The aim is to find the pressure that gives Si2GeC (Cm) a lattice parameter a of 12.139 Å, to within 0.030 Å. Runs with PBE+D3 in CP2K settle the question. Runs are available only at the following settings: 0, 4, 8 and 16 GPa.

The first calculation is done at 0 GPa and comes out at 12.682 Å. Going to 4 GPa is the natural next step, because the value is too high and pressure usually shortens the lattice parameters. The run at 4 GPa gives 12.523 Å. Drawing a straight line through the last two results puts the target near 13.7 GPa. The closest setting on offer is 16 GPa, and it gives 12.141 Å. This is close enough to 12.139 Å, so no further runs are needed.